The aim is to find the number of layers at which MoTeS (P6_3mc) reaches an energy above the bulk of 0.69 J/m², to within 0.01 J/m². We use PBE+D3(BJ) calculations, run in GPAW. Calculations are only available at the following settings: 1, 2, 3 and 5 layers.

The first run, at 2 layers, gives 0.81 J/m². The value is too high. With a single run we cannot yet tell the direction, so the next run is at 3 layers, which gives 0.86 J/m².

The last step went the wrong way, so we go to the other side, to 1 layer. That gives 0.69 J/m². This is close enough to the target of 0.69 J/m², and the search ends after three runs.